The density of states near the Fermi level across crystals that contain cobalt and the search for a desired value

There are 13 crystals that contain cobalt to choose from, and the aim is a density of states near the Fermi level of 1.171 states/eV per atom, within 0.020 states/eV per atom. Each candidate's density of states near the Fermi level is computed separately at the TPSS level in Quantum ESPRESSO 7.5. The geometries used here are those obtained from an earlier relaxation with PBE. The candidates, together with their mean atomic mass, already known, are set out below.

| candidate | structure | mean atomic mass (u) |
|---|---|---|
| TiNbCo2 | Pmm2 | 65 |
| YHfCoNi | Pmc2_1 | 96 |
| MnCo2Ni | Pmma | 58 |
| YScCoNi | Pmc2_1 | 63 |
| La2CoNi | R3m | 99 |
| TaCoIrRu | Pmmm | 133 |
| FeCoP | Amm2 | 49 |
| TiTaCo2 | Pmm2 | 87 |
| CoPt | P4/mmm | 127 |
| CoPd3B2 | Fmm2 | 67 |
| Fe3CoB4 | Pm | 34 |
| TiCo | CsCl type | 53 |
| CoNi3B2 | Fmm2 | 43 |

The choice is guided by earlier results for crystals that contain cobalt, in which the density of states near the Fermi level is mostly higher where the mean atomic mass is higher.

The calculation for YScCoNi, the first candidate, yields 0.840 states/eV per atom. Being too low, the result points towards a higher mean atomic mass. The choice falls on La2CoNi (99 u), which gives 1.179 states/eV per atom. This is the crystal that was looked for, and no further candidates need be examined.